## Looking through crystals that contain gallium for a given elastic constant C44

I used SevenNet-l3i5 in SevenNet to find which of 12 crystals that contain gallium reaches an elastic constant C44 of 52 GPa. The tolerance was 3 GPa, and each run covered one candidate.

Here is the mean nearest-neighbour distance of each candidate, taken from earlier calculations.

```
candidate,structure,mean nearest-neighbour distance (Å)
AlGaIn2Sb4,P-4m2,2.7461
ScAlGaInSe6,R3,2.6057
GaInSb2,R-3m,2.9364
ScGaInN3,P3m1,2.2418
Al2GaInO6,P-3m1,1.9341
Zn2Ga2O5,P6_3/mmc,1.9742
ScGaBi2O6,R3,2.0788
ScGa2InS6,P-3m1,2.4718
ScGaIn2O6,R3,2.0694
Al5GaN6,P31m,1.9062
GaNiCuAg,F-43m,2.6120
Lu3GaO6,R3,2.0914
```

Earlier results for crystals that contain gallium show that those with a larger mean nearest-neighbour distance mostly have a lower elastic constant C44. I used that to choose among the candidates.

The search began with ScAlGaInSe6. That gives 14 GPa. Too low, so I picked ScGaInN3, whose mean nearest-neighbour distance is smaller at 2.2418 Å. Its result is 53 GPa. This is the one. The search among the crystals stops here.